## Ta2NbCo9 (P4/mmm): determination of the pressure required for a specified volume per atom

At what pressure does Ta2NbCo9 (P4/mmm) have a volume per atom of 12.18 Å³, within 0.03 Å³? This is determined by calculation, using MACE-MPA-0 in MACE. Only the settings 0, 5, 10 and 15 GPa are available for calculation.

Starting at 5 GPa, the value obtained is 11.94 Å³. The result stands too low, and pressure lowers the volume per atom. On that basis 0 GPa is chosen next and gives 12.18 Å³. This meets the target of 12.18 Å³ within tolerance. The search is complete after two runs.